# Finding a crystal with a given density among crystals that contain zirconium

The target is a density of 6.2 g/cm³ with a tolerance of 0.1 g/cm³, among 11 crystals that contain zirconium. Calculations use rev-vdW-DF2 in Quantum ESPRESSO 7.5, one candidate at a time. Known values of mean atomic mass for all candidates:

```
candidate           mean atomic mass (u)
ZrTiS4 (P-3m1)                      44.6
ZrHf2TiSe8 (P-3m1)                  94.0
ZrWSnSe6 (P3m1)                     96.4
ZrPdSe4 (P2/m)                      85.6
ZrMo3S8 (P-6m2)                     53.0
Zr2PtS6 (P-31m)                     63.3
ZrI4 (P-43m)                       119.8
ZrTiSeS3 (P3m1)                     52.4
ZrSn2Se6 (C2/m)                     89.2
ZrW3Te4Se4 (P3m1)                  122.4
Zr2SeS3 (P-6m2)                     59.6
```

Among crystals that contain zirconium, a higher mean atomic mass has mostly gone with a higher density in earlier results, and the search uses this. We begin with ZrMo3S8. Its density comes out as 4.7 g/cm³. To raise the value, the next choice has a higher mean atomic mass: ZrPdSe4, with 85.6 u, giving 6.2 g/cm³. This is the crystal the search was looking for. It took two runs.